Searching crystals of space group P4/mbm for a given volume per atom

Among 10 crystals of space group P4/mbm, we seek a volume per atom of 10.3 Å³, allowing a deviation of 0.9 Å³. Calculations with PBE in VASP 6.6.1 proceed one candidate at a time. Before any calculation, we have the mean atomic mass of every candidate, as follows.

| candidate | mean atomic mass (u) |
|---|---|
| B3P2 | 18.88 |
| Mg2SiN2 | 20.94 |
| Te | 127.60 |
| P | 30.97 |
| B2Bi | 76.87 |
| CaSc2N2 | 31.60 |
| Nb2SiO2 | 49.18 |
| Cd3Te2 | 118.49 |
| HfSiO4 | 45.10 |
| Se | 78.97 |

For crystals of space group P4/mbm, previous results indicate that mean atomic mass and volume per atom mostly rise together, so that a higher mean atomic mass points to a larger volume per atom. This serves as a guide in the search.

1. For B2Bi, our first candidate, the calculation yields 17.8 Å³.
2. Too high a value calls for a lower mean atomic mass. With 49.18 u, Nb2SiO2 fits, and its calculation yields 11.7 Å³.
3. A linear estimate from the last two results places the target near a mean atomic mass of 42.82 u. We take HfSiO4, the closest of those left at 45.10 u, and obtain 9.9 Å³.

This is the crystal the search looks for, and the search ends after three runs.